### Which share of Br replaced by Cl gives CsLiBr2 (P4/nmm) the lattice parameter c we want?

I want the lattice parameter c of CsLiBr2 (P4/nmm) to come to 9.870 Å, within 0.020 Å, and I search for the share of Br replaced by Cl that achieves this with revPBE+D3(BJ) calculations in CP2K. Keep in mind that the calculations cover just 0, 25, 50, 75 and 100 %. Values in between were not computed.

My first run, at 100 %, gives 9.556 Å.

Too low on the first run, at a setting that cannot be pushed further: so the remaining candidates all lie on one side. The next run uses 75 % and gives 9.636 Å.

According to a linear estimate from the last two runs, about 2 % should hit the target. The nearest available choice is 0 %. It yields 10.001 Å.

I fit a straight line to the last two runs and read off about 27 %. The run at 25 %, the nearest available setting, gives 9.860 Å.

This is within the tolerance of the target, so I stop here after four runs.